Screening crystals of 5 elements for a chosen formation energy

Among 10 crystals of 5 elements, we look for one whose formation energy equals −0.5751 eV/atom to within 0.0600 eV/atom. The formation energy is calculated with PBEsol in the unnamed code, one candidate after another. The table below gives the volume per atom of every candidate, taken from earlier calculations.

```
candidate        structure  volume per atom (Å³)
BeCu2GeTe3Se            P1                 23.65
LiNb2AgN3F3             C2                 12.88
CrWMoTeS12              P4                 25.63
Zr4TaV3C4N4           P3m1                 10.88
ZrHf4Ti2IrSi8           Pm                 15.78
ZnCuAgSiS4             I-4                 18.82
CdCu2SiTe3Se            Cm                 25.86
SrAl3Ge3Pb2H3           R3                 18.69
In4Ni5Cu2Ag2Pd3         Cm                 14.33
BaSr3Nb2Al2O12        I4mm                 12.13
```

Earlier results for crystals of 5 elements show that those with a larger volume per atom mostly have a higher formation energy, and this guides our choice among the candidates. The first candidate is LiNb2AgN3F3, and the calculation gives a formation energy of −1.5525 eV/atom. Since the value is too low, the search turns to a larger volume per atom, choosing ZnCuAgSiS4 (18.82 Å³). It gives −0.5344 eV/atom. With this result inside the tolerance, we have found the crystal we were looking for.